### Band gap across crystals of two elements: a screening study

The question is which of 11 crystals of two elements has a band gap of 2.50 eV, within 0.06 eV. The band gap is calculated for one candidate at a time with r2SCAN+SOC in the unnamed plane-wave code. Already known for all candidates, the mean atomic mass is listed below.

```
candidate             mean atomic mass (u)
InI (Cmcm)                          120.86
WS2 (P6_3/mmc)                       82.65
K2Te (antifluorite)                  68.60
InP (wurtzite)                       72.90
Li2Te (antifluorite)                 47.16
TlI (CsCl type)                     165.64
GaSe (R3m)                           74.35
K2Se (antifluorite)                  52.39
ZrS2 (CdI2 type)                     51.78
InN (zinc blende)                    64.41
Na2Te (antifluorite)                 57.86
```

Among crystals of two elements, a higher mean atomic mass has mostly gone with a smaller band gap in earlier results. The choice of candidates follows this trend.

Starting with Li2Te, the calculation gives 2.68 eV.

Since the result is above the target, the next candidate has a higher mean atomic mass. The choice is K2Se (52.39 u), which gives 2.46 eV.

Here the search stops, since this crystal meets the target within the tolerance.